This search covers 12 crystals of space group P3m1 that contain sulfur. The goal is a maximum zone-centre phonon frequency without LO shift of 337.4 cm⁻¹, within 7.0 cm⁻¹. Candidates are calculated one at a time with PET-MAD-S 1.6 in UPET 0.3.1.

The following table gives the known mean atomic mass of every candidate.

| candidate | mean atomic mass (u) |
|---|---|
| LiAlS2 | 25 |
| SnPb2TeS2 | 121 |
| Cd3Hg5S8 | 100 |
| Cd2PbSeS2 | 96 |
| Zn6HgPbS8 | 66 |
| Mg3Zn3Se2S4 | 46 |
| CdCu3S4 | 54 |
| MgZn5Te5S | 85 |
| MgZn5Se3S3 | 57 |
| LiInS2 | 46 |
| LiGaS2 | 35 |
| Mg3Zn3SeS5 | 42 |

For crystals of space group P3m1 that contain sulfur, earlier results link two properties. A higher mean atomic mass mostly comes with a lower maximum zone-centre phonon frequency without LO shift. We pick candidates with this in mind. We start with MgZn5Te5S. The result is 316.4 cm⁻¹. The result is below the target. The next candidate should have a lower mean atomic mass. We take Zn6HgPbS8, whose mean atomic mass is 66 u. It gives 339.5 cm⁻¹. Zn6HgPbS8 meets the target with 339.5 cm⁻¹. The search took two runs.